**Screening crystals that contain bismuth by minimum direct gap**

Among 13 crystals that contain bismuth, we look for a minimum direct gap of 0.8 eV with a tolerance of 0.2 eV. The minimum direct gap of each candidate is calculated with HSEsol in VASP 6.6.1, one at a time. The crystal structures were relaxed beforehand with a different method, PBEsol.

Below, the candidates are listed together with their mean atomic mass, which is known beforehand.

```
candidate	structure	mean atomic mass (u)
K2BiSbF12	Cmmm	39.81
Bi2Te3	C2/c	160.15
PbBiClO2	Cmcm	96.73
BiCl3	ReO3 type	78.83
KHf2BiO6	Amm2	70.11
ScBi3O6	P3m1	76.79
KBi4IO6	P6/mmm	91.49
ScIn2BiO6	P-3m1	57.96
AgBiSe2	R-3m	118.70
Bi2O3	R-3c	93.19
BiFeO3	R3c	62.56
TiZnBi2O6	R3	62.72
KTi2BiO6	P4/mmm	43.98
```

For crystals that contain bismuth, earlier results give a useful rule: when the mean atomic mass is higher, the minimum direct gap is mostly smaller. The choice below follows this rule. We start with PbBiClO2, which gives 2.9 eV. This is too high, so the next candidate should have a higher mean atomic mass. We take Bi2Te3, whose mean atomic mass is 160.15 u. It gives 0.7 eV. The value is within the tolerance. This crystal is therefore the one sought, and the search ends after two runs.